# Tuning the lattice parameter a of CuBiSeO (P4/nmm) by pressure

This study addressed the pressure required for a lattice parameter a of 3.80 Å in CuBiSeO (P4/nmm), within 0.01 Å. The lattice parameter a was calculated with PET-OMat-S+D3(BJ) using UPET. Only the settings 0, 4, 8 and 16 GPa were available for the calculations.

A first calculation was performed at 0 GPa and yielded 3.90 Å. It is known that pressure usually shortens the lattice parameters. As the current value was too high, 4 GPa was tried next and yielded 3.87 Å. A straight line through the last two runs reached the target at about 13.3 GPa. The nearest available setting, 16 GPa, gave 3.80 Å. This met the target of 3.80 Å within the tolerance, completing the search after three runs.